Which of the magnesium vacancies has the wanted defect formation energy

Among 12 magnesium vacancies, a crystal with a defect formation energy of 3.072 eV, within 0.300 eV, is sought. Each defect formation energy comes from a PBEsol calculation in the unnamed code, done one candidate after another.

Values of the outward shift of the neighbours from earlier calculations are collected below for all candidates.

| candidate | crystal structure | defect | mean outward shift of neighbours (Å) |
|---|---|---|---|
| MgI2 | – | Mg vacancy, sheet, cell of 35 atoms | 0.05 |
| Mg2TiGeO6 | R3 | Mg vacancy (site 2 of 2), cell of 39 atoms | 0.10 |
| MgZnCd2S4 | Pm | Mg vacancy, −1.2% biaxial strain in the (001) plane, cell of 31 atoms | −0.09 |
| MgTa2O6 | Pmn2_1 | Mg vacancy, cell of 35 atoms | 0.13 |
| Mg3Zn2S5 | I4/mmm | Mg vacancy (site 2 of 2), cell of 49 atoms | 0.08 |
| MgZn2O3 | I-4m2 | Mg vacancy, −2.4% biaxial strain in the (001) plane, cell of 29 atoms | 0.16 |
| LiMg7 | P-6m2 | Mg vacancy (site 2 of 3), +0.5% biaxial strain in the (0001) plane, cell of 47 atoms | −0.03 |
| Mg3Cd3Te2S4 | Pm | Mg vacancy (site 1 of 3), cell of 23 atoms | −0.09 |
| LiMg14Sn | Amm2 | Mg vacancy (site 6 of 7), cell of 31 atoms | −0.04 |
| MgZnSi2N4 | Pc | Mg vacancy, cell of 31 atoms | 0.14 |
| Mg2Ga3Ru | R-3m | Mg vacancy, cell of 23 atoms | −0.02 |
| Mg2Pd3O8 | P6_3mc | Mg vacancy (6-fold site), cell of 25 atoms | 0.06 |

The choice is guided by earlier results for magnesium vacancies: those with a larger outward shift of the neighbours mostly have a higher defect formation energy.

The first candidate is the Mg vacancy in MgI2, with a defect formation energy of 1.256 eV. The Mg vacancy in Mg2TiGeO6 follows, as its outward shift of the neighbours of 0.10 Å is larger and the last result was too low. The result is 8.984 eV. A straight line through the last two results puts the target at an outward shift of the neighbours of about 0.06 Å. Of those left, the Mg vacancy in Mg2Pd3O8 comes nearest (0.06 Å), and it gives 7.413 eV. After three runs, no crystal matching the target of 3.072 eV was found. The results and the search rule place the required outward shift of the neighbours between 0.05 Å and 0.06 Å. No remaining candidate lies in this interval. Closest so far: the Mg vacancy in MgI2, with 1.256 eV.